A screen of crystals of four elements by minimum optical phonon frequency

The target is a minimum optical phonon frequency of 112.2 cm⁻¹, within 3.0 cm⁻¹. There are 10 crystals of four elements to choose from. Candidates are calculated one by one, using PET-OMat-S in UPET.

Earlier calculations give the bulk modulus of each candidate. The table lists them.

\begin{tabular}{lr}
\hline
candidate & bulk modulus (GPa) \\
\hline
Al5GaAs3P3 (Cm) & 72.57 \\
MgHgTeSe (Pmm2) & 37.94 \\
Hf2SiGeS2 (P-4m2) & 128.48 \\
Mn2CoNi12Pt (I4/mmm) & 185.83 \\
In2WMoAs2 (C2/m) & 97.72 \\
Ti3Al6Ni2W (P2/m) & 134.82 \\
Al2GaSbAs2 (P3m1) & 55.63 \\
YInB2N4 (Cm) & 112.21 \\
NiCuAg4Sn2 (P-4m2) & 85.83 \\
Cd3Hg2Se3S2 (R3m) & 45.64 \\
\hline
\end{tabular}

Among crystals of four elements, a higher bulk modulus mostly goes with a higher minimum optical phonon frequency. Earlier results show this. We use it to pick the next candidate. First comes Al2GaSbAs2. Its result is 48.5 cm⁻¹. The result is below the target. A crystal with a higher bulk modulus is needed. Mn2CoNi12Pt has a bulk modulus of 185.83 GPa, and it gives 111.5 cm⁻¹. The value lies within the tolerance. The crystal we wanted has been found.